### A search over crystals that contain sulfur for a given refractive index at 193 nm

We want to find, among 14 crystals that contain sulfur, one with a refractive index at 193 nm of 1.87, give or take 0.08. I calculate the refractive index at 193 nm with r2SCAN in VASP for one candidate after the other.

From earlier calculations, the band gap of each candidate is already known. Here they are:

| candidate | band gap (eV) |
|---|---|
| ZnCuS2 (P3m1) | 0.0 |
| CuSiPS (R3m) | 0.4 |
| In2S3 (Cc) | 2.1 |
| CuSiSbS (R3m) | 0.4 |
| BeS (P4_2/mnm) | 3.8 |
| Li2GaInS4 (I-42m) | 2.6 |
| Ag4TeS5 (I4/m) | 0.0 |
| Cd3HgS4 (Pm-3m) | 0.0 |
| Be8S7O (Imm2) | 3.2 |
| CuSiAsS (R3m) | 0.4 |
| CaAg2SiS4 (I222) | 0.9 |
| In4Cu4Se5S3 (Imm2) | 0.2 |
| CuSiBiS (R3m) | 0.3 |
| CuBS2 (I-42d) | 2.0 |

Earlier results for crystals that contain sulfur show that those with a larger band gap mostly have a higher refractive index at 193 nm, so I used that to guide the choice. First came In2S3. Its refractive index at 193 nm came out at 2.20. The result lies above the target. The next candidate was CaAg2SiS4, with a smaller band gap of 0.9 eV, and it gave 2.25. Here the rule of thumb failed: CaAg2SiS4 moved the result away from the target. Other things besides the band gap play a part, and the search went on. Since the result is above the target, I moved to a smaller band gap and took In4Cu4Se5S3 (0.2 eV), which gave 1.82. Since that is close enough to 1.87, this crystal is the one the search was meant to find, and the search ends after three runs.